### Biaxial strain in the (10-10) plane needed for a target in-plane stress in Al3InO6 (R3)

Search over biaxial strain in the (10-10) plane for Al3InO6 (R3). Goal: in-plane stress = 2.7 GPa within 0.6 GPa. Runs: PBE, VASP. Runs are available only at -1.5, -0.75, +0.75 and +1.5 %.

First run at +1.5 % gives 5.4 GPa. The result is too high, and more stretching needs more tensile stress. That points to -0.75 %, which was run next and gives -2.9 GPa. A line through the last two results gives about +0.77 %. Nearest setting is +0.75 %, result 2.8 GPa. Result 2.8 GPa at +0.75 %, within tolerance. Search ends.